This search goes through 12 crystals that contain selenium looking for a band gap of 1.65 eV (tolerance 0.05 eV). Each candidate is calculated on its own, using PBE+D3 in CP2K 2026.2. For a start, here is the formation energy of each candidate from earlier calculations.

```
candidate           formation energy (eV/atom)
Hg2SeS (P3m1)                          -0.1904
BiSb3Se6 (R3m)                         -0.2937
GaTlTeSe (P-6m2)                       -0.2930
K5AgSe3 (P-62m)                        -0.8693
Ga2TeSe2 (R-3m)                        -0.3803
InBiSe3 (P2_1/m)                       -0.4598
MgZn2Se3 (Imm2)                        -0.8748
Cd3SeS2 (C2)                           -0.6078
Zn6Te2Se3S (C2)                        -0.6491
Cd2HgTe2Se (I-4m2)                     -0.4515
Zn2Cd2SeS3 (Amm2)                      -0.7713
Bi4TeSe2S3 (Cm)                        -0.3533
```

Earlier work on crystals that contain selenium suggests a rule of thumb: where the formation energy is higher, the band gap is mostly smaller. We follow it here.

The first run is Cd3SeS2, giving 0.41 eV. Too low, so we chose K5AgSe3, with a lower formation energy of -0.8693 eV/atom. It gives 1.10 eV. That falls short. Trying a lower formation energy with MgZn2Se3 (-0.8748 eV/atom) gives 1.67 eV. So this crystal is the one the search was after. Done after three runs.